Search among crystals of three elements for a target shear modulus

This search runs through 11 crystals of three elements one at a time, calculating the shear modulus with PET-MAD-S 1.6 in UPET, until one gives 46.69 GPa within 3.00 GPa. From earlier calculations, the mean nearest-neighbour distance is known for each candidate. The values are:

| candidate | structure | mean nearest-neighbour distance (Å) |
|---|---|---|
| NaAgBr2 | P4/mmm | 2.92 |
| GaIn5Sb6 | P3m1 | 2.79 |
| ScTaP2 | P-6m2 | 2.56 |
| Si5Ge6Sn | C2 | 2.42 |
| Si5Ge8Pb3 | Pmm2 | 2.49 |
| BaCd2Sb2 | P-3m1 | 3.02 |
| ZrAlB4 | Pmmm | 2.00 |
| Be6TeS5 | Cm | 2.13 |
| LiAg5Pb2 | Pm | 2.93 |
| Ti2SiSn | Pmn2_1 | 2.61 |
| Nb6C2N | P312 | 2.18 |

Earlier results for crystals of three elements show that those with a larger mean nearest-neighbour distance mostly have a lower shear modulus. This guides the choice of candidates.

Run 1: ScTaP2, with a shear modulus of 79.33 GPa. The value is too high. The candidate LiAg5Pb2 has a larger mean nearest-neighbour distance, 2.93 Å, and its result is 16.40 GPa. A straight line through the two latest results gives a mean nearest-neighbour distance of about 2.75 Å. GaIn5Sb6 comes nearest with 2.79 Å, and its result is 20.87 GPa. The value is too low. The candidate Ti2SiSn has a smaller mean nearest-neighbour distance, 2.61 Å, and its result is 45.40 GPa. This matches 46.69 GPa within the tolerance. The search ends here.